Out of 9 crystals of space group R3c that contain oxygen, we want the one with a lattice parameter a of 5.188 Å, within 0.010 Å. Calculations use SevenNet-l3i5 in SevenNet and treat one candidate at a time. The table lists the mean atomic mass of the candidates, which is known in advance.

```
candidate	mean atomic mass (u)
TiFeO3	30.3
YTiO3	37.0
TiVO3	29.4
MgHfO3	50.2
PbGeO3	65.6
NaTaO3	50.4
GaInO3	46.5
HfMnO3	56.3
VCrO3	30.2
```

In earlier work on crystals of space group R3c that contain oxygen, crystals with a higher mean atomic mass mostly had a larger lattice parameter a. We rely on this trend, within crystals of space group R3c that contain oxygen, to pick the next candidate.

The first calculation, for VCrO3, gives 5.109 Å.

As the value falls short of the target, the next candidate is chosen with a higher mean atomic mass. This is YTiO3 (37.0 u), which yields 5.509 Å.

From the last two results, a linear estimate gives a mean atomic mass of about 31.5 u. Among the crystals not yet calculated, TiFeO3 is closest with 30.3 u. Its result is 5.191 Å.

The search ends here, since this is the crystal we wanted.